The runs below search 10 crystals of space group C2 for one with a formation energy of -0.43 eV/atom, within 0.02 eV/atom. Candidates are taken in turn, and each is calculated with PBE in GPAW.

The table below shows the volume per atom of every candidate, as known from earlier calculations.

```
candidate   volume per atom (Å³)
Hf2Nb4B5                    13.8
Al5Sb2AsP2                  24.7
HfNbSi2Ge2                  16.3
Al2B3As5                    17.4
NaLiC2                      15.7
Zn2GeP2Br2                  25.6
Zr3Ge3N8                    13.0
Zr3Si3N8                    12.1
Mg2Ge2As3P                  24.8
Al5Sb2P3                    24.1
```

The choice of candidates followed a trend seen in earlier results for crystals of space group C2, where a larger volume per atom mostly comes with a higher formation energy.

Calculating Mg2Ge2As3P first yields a formation energy of -0.29 eV/atom.

Since the value lies above the target, the search moves to a smaller volume per atom and takes Al5Sb2AsP2 (24.7 Å³), which yields -0.39 eV/atom.

Being above the target, this calls for a smaller volume per atom. The next candidate is therefore Al5Sb2P3, whose volume per atom of 24.1 Å³ leads to -0.41 eV/atom.

This crystal is the one that was looked for, and the search stopped here.